Target: a volume per atom of 33.28 Å³ for GaInSb2 (P3m1), within 0.07 Å³. Calculations with SevenNet-0 in SevenNet search over biaxial strain in the (0001) plane. The search is limited to runs at -2, -1, 0, +1 and +2 %.

The search starts at -2 % and gets 32.54 Å³.

The current value is too low. As stretching a crystal usually gives it more volume, the search steps to -1 % and obtains 32.91 Å³.

A linear estimate from the last two runs puts the target near 0.0 %. The closest setting, 0 %, yields 33.29 Å³.

The result lies within tolerance, and the search is complete after three runs.

The table below lists each run in the order it was made.

| strain (%) | volume per atom (Å³) |
|---|---|
| -2 | 32.54 |
| -1 | 32.91 |
| 0 | 33.29 |